The task: find the thickness of a film with (110) faces that gives ZnO (zinc blende) an electron affinity of 4.80 eV, within 0.02 eV. We use PBE in the unnamed plane-wave code. The available runs use 4.9, 6.5, 8.2 and 9.8 Å, and nothing lies in between.

At 4.9 Å, the first calculation yields 4.34 eV. The search starts at the end of the available range, but the value there is too low. As a result, every remaining candidate lies on one side, and 6.5 Å comes next. It yields 4.60 eV. The last step goes the right way but not far enough, so we move on to 8.2 Å. It gives 4.69 eV. We continue in the same direction to 9.8 Å, since the last step did not go far enough. The result is 4.80 eV. The result falls within the tolerance, which completes the search.